The biaxial strain in the (001) plane is varied until the volume per atom of GaSb (zinc blende) comes to 29.79 Å³, within 0.06 Å³. The runs use PBEsol in GPAW. Only 0, +1.5, +3 and +4.5 % are possible as settings for the runs.

The first run, at +1.5 %, gives 28.99 Å³. The current result is too low, and stretching a crystal usually gives it more volume. The search therefore continues with +4.5 %, which gives 29.82 Å³.

That lies within the tolerance around the target of 29.79 Å³. The search stops here. By interpolation, the setting for exactly 29.79 Å³ is about +4.39 %.